Target maximum zone-centre phonon frequency without LO shift within crystals that contain carbon

This entry searches 11 crystals that contain carbon for a maximum zone-centre phonon frequency without LO shift of 808 cm⁻¹. A deviation of 10 cm⁻¹ is accepted. Each candidate is calculated in turn with MACE-MPA-0 in MACE. The candidates and their known mean atomic masses are listed below.

```
candidate  structure  mean atomic mass (u)
Ti3W3C2N4       P3m1                 64.60
W4GeC3         P-43m                105.50
MgSiSeC          R3m                 35.84
ZrSi4C5          R3m                 26.36
CaGeCO          P3m1                 35.18
Ti7NbC4          R3m                 39.67
MnBC           P-6m2                 25.92
In2CN           R-3m                 63.91
ZrTaCN        P4/mmm                 74.55
VWC2           P-3m1                 64.70
TaNb3C4         Pmm2                 63.46
```

For crystals that contain carbon, the mean atomic mass and the maximum zone-centre phonon frequency without LO shift tend to move in opposite directions. A higher mean atomic mass usually means a lower maximum zone-centre phonon frequency without LO shift. The search uses this pattern. Candidate one is ZrTaCN. The calculated value is 516 cm⁻¹. A result that is too low calls for a lower mean atomic mass. The candidate ZrSi4C5 has 26.36 u. It yields 812 cm⁻¹. This crystal is the one that was looked for.